At what strain along [001] under uniaxial stress does the band gap of ZrSi3O8 (Fmm2) come to 4.911 eV, to within 0.005 eV? I looked for it with PBE, run in VASP 6.6.1. The settings available to me are -3, -2, -1 and 0 %, and nothing in between.

The first run, at 0 %, gives 4.825 eV.

Since the first run already used a setting at the end of the range, there was nowhere to go but back. Its value had been too low. I moved to −2 %. That run gives 4.900 eV.

Still short of the target, though in the right direction. At −3 % the result is 4.925 eV.

The search ends without a match. The results for −3 % and −2 % bracket 4.911 eV, and there is no setting between these two. Still, neither is close enough. I would report −2 %, which gives 4.900 eV and is the closer of the two. A linear estimate puts the crossing at about −2.4 %.